Calculations with PET-OMat-S in UPET are used to find, among 12 crystals of space group P-4m2, one with a transverse speed of sound of 2.54 km/s within 0.07 km/s. Each calculation treats a single candidate.

The volume per atom of each candidate is known from earlier calculations and is listed in the following table.

| candidate | volume per atom (Å³) |
|---|---|
| GaAlSb2 | 30.140 |
| Y2AlInN4 | 15.234 |
| Li2VS2 | 18.374 |
| Mn4Co2SiGe | 11.480 |
| GeSn3O8 | 13.402 |
| AlAgTe2 | 31.468 |
| Zr3WO8 | 11.228 |
| Ti2Pt2SiGe | 17.480 |
| B2SbP | 14.803 |
| Al2SbP | 25.189 |
| Cd2TeS | 30.985 |
| Ga2SbP | 25.243 |

In earlier results for crystals of space group P-4m2, the volume per atom and the transverse speed of sound mostly move in opposite directions, a larger volume per atom corresponding to a lower transverse speed of sound. This trend directs the search.

1. The search begins with AlAgTe2. Its transverse speed of sound is 1.75 km/s.
2. This is too low, so a crystal with a smaller volume per atom is taken next: Al2SbP, with a volume per atom of 25.189 Å³. It gives 3.21 km/s.
3. A straight line through the two latest results reaches the target at a volume per atom near 28.070 Å³. With 30.140 Å³, GaAlSb2 is the nearest remaining candidate and gives 2.51 km/s.

This crystal is therefore the one sought, and the search ends.